### A set electron affinity sought among films that contain gallium

Goal: among 14 films that contain gallium, a crystal with an electron affinity of 5.09 eV (within 0.05 eV). Each candidate was run singly with r2SCAN in GPAW. Before these runs, the structures had been relaxed using PBEsol. Values of band gap from earlier calculations, one per candidate:

| candidate | crystal structure | film | band gap (eV) |
|---|---|---|---|
| Cs2Ga2Br3Cl3(110) | Fmm2 | 7.5 Å | 3.06 |
| AlGaCu2O4(10-10) | P-3m1 | 12.6 Å | 1.23 |
| GaAlAs2(11-20) | R3m | 16.0 Å | 1.24 |
| Al2Ga3AsP4(010) | Cm | 3.9 Å | 2.23 |
| Ga4InAs2P3(010) | Cm | 4.0 Å | 2.01 |
| Al4GaAs5(100) | Imm2 | 4.0 Å | 2.19 |
| AlGaAsN(11-20) | P3m1 | 5.4 Å | 0.84 |
| GaAs(110) | zinc blende | 18.1 Å | 1.16 |
| GaAlN2(11-20) | P3m1 | 7.9 Å | 2.66 |
| Ga3AsP2(11-20) | P3m1 | 7.8 Å | 1.40 |
| AlGa2P3(100) | I-4m2 | 5.8 Å | 0.68 |
| GaN(001) | – | 8 Å, Ga at the surface | 0.76 |
| LiGaSeS(100) | Pmn2_1 | 9.7 Å | 2.41 |
| Al2GaInP4(010) | Cm | 9.8 Å | 1.33 |

For films that contain gallium, earlier results showed band gap and electron affinity moving in opposite directions: where the band gap was larger, the electron affinity was mostly smaller. The candidates were chosen accordingly.

The first crystal calculated was GaAlAs2(11-20), with a result of 4.17 eV. To bring the value up toward the target, a smaller band gap was tried: AlGa2P3(100), at 0.68 eV, which gave 5.08 eV. Done: AlGa2P3(100), at 5.08 eV, met the target after two runs in all.